I wanted to find the strain along [001] under uniaxial stress at which WO3 (ReO3 type) has a mean nearest-neighbour distance of 1.9210 Å (tolerance 0.0010 Å), so I ran MACE 0.3.16 with MACE-MPA-0 at several settings. The settings available to me are -2, -1, 0, +1 and +2 %, and nothing in between.

I began with 0 %, which gave 1.9306 Å.

The last result was too high, and since stretching a crystal usually moves its atoms apart, −2 % was the sensible next setting. That run gave 1.9128 Å.

The last two runs, joined by a straight line, point to about −1.1 %. I went with −1 %, the closest I could do, which gave 1.9217 Å.

That falls within the tolerance, so I did not need further runs. It took three runs in all.

The table below collects the runs described above, in the order in which I made them.

<table>
<tr><th>strain (%)</th><th>mean nearest-neighbour distance (Å)</th></tr>
<tr><td>0</td><td>1.9306</td></tr>
<tr><td>−2</td><td>1.9128</td></tr>
<tr><td>−1</td><td>1.9217</td></tr>
</table>